The search covers 10 crystals that contain aluminium. The target is a band gap of 2.4 eV with a tolerance of 0.1 eV, and each candidate is calculated singly with G0W0@PBE in VASP 6.6.1. The crystal structures were relaxed beforehand with PBE. The mean atomic mass of each candidate needs no new calculation. It is given in the table below.

```
candidate   structure  mean atomic mass (u)
YAlO3        P6_3/mmc                 32.78
SrMgTaAlO6      F-43m                 41.59
La2AlGaO6         R-3                 47.05
Ga3AlAs4         Amm2                 66.98
AlInO3            R3c                 37.96
AlGa3P4         P-43m                 45.01
Al3As2P        Cmc2_1                 43.63
AlAgO2            R3m                 41.71
ScAlIn2N4          Cm                 44.70
Al3BN4          P-43m                 18.47
```

Earlier work on crystals that contain aluminium links the mean atomic mass to the band gap inversely. Where the mean atomic mass is higher, the band gap mostly falls. This guides the selection. Al3BN4 is calculated first. The result is 4.6 eV. The target lies below this value. The next crystal should have a higher mean atomic mass, and YAlO3, at 32.78 u, is chosen. Its result is 5.4 eV. With YAlO3, the value moved away from the target instead of toward it. The mean atomic mass does not account for everything. The search is continued. Since the result is too high, a candidate with a higher mean atomic mass is chosen. AlGa3P4 has a mean atomic mass of 45.01 u and gives 2.1 eV. Fitting a straight line through the last two results points to a mean atomic mass of about 43.90 u. Al3As2P is the closest candidate left, at 43.63 u, and gives 2.5 eV. With this result the sought crystal is found. The search is complete.